The aim is to find, among 10 crystals of four elements, a crystal whose band gap is 3.6 eV to within 0.1 eV. Each candidate is calculated in turn with LDA using VASP. The mean atomic mass, known beforehand for all candidates, is given in the table below.

```
candidate           mean atomic mass (u)
Ta3Pb3Se4S2 (P321)                   129
Mg2SiGeN4 (P2_1)                      26
FeCoRhSi (F-43m)                      61
Zr2Ru3MoSi3 (Amm2)                    74
Bi5SbTe5Se4 (Cm)                     141
Mn3PtIrMo3 (Pm)                      105
BaCaTi2O6 (I-42m)                     37
CdHgAsI (R3m)                        129
SrHf2PbO6 (P4/mmm)                    75
Zn3BeCd4O8 (Pm)                       49
```

Earlier results for crystals of four elements show that those with a higher mean atomic mass mostly have a smaller band gap, which helps guide the choice of the next candidate.

The search begins with Ta3Pb3Se4S2, for which the band gap is 0.0 eV. Being too low, this calls for a candidate with a mean atomic mass that is lower. Mg2SiGeN4, at 26 u, gives 3.6 eV. This is the one we were after, which ends the search after two runs.